## Finding the biaxial strain in the (001) plane that gives ScAl2InN4 (I-4) a target mean nearest-neighbour distance

The task is to find the biaxial strain in the (001) plane at which ScAl2InN4 (I-4) has a mean nearest-neighbour distance of 1.982 Å, to within 0.001 Å. The calculations use PBE in Quantum ESPRESSO. The available settings are -1, 0, +1 and +2 %, and no others can be used for a run.

We begin with 0 %, which gives 1.973 Å. The value so far is too low. Since stretching a crystal usually moves its atoms apart, the next run uses +2 %, which gives 1.982 Å. With this, we are within the tolerance of the target, and no further runs are needed.